At which pressure does Zn3SeS2 (P6_3mc) attain a change in volume per atom of -2.8 % (tolerance 0.3 %)? This is addressed with SevenNet-l3i5 calculations performed in SevenNet 0.13.0. Calculations are available only at the following settings: 2, 4, 6 and 8 GPa.

Starting at 4 GPa, the calculation returns -5.4 %. Too low. To determine the trend, a second run is made at 8 GPa, yielding -9.5 %. The linear estimate is 1.5 GPa. The nearest setting, 2 GPa, is calculated next and gives -2.9 %. This meets the target of -2.8 % within tolerance, and the search stops.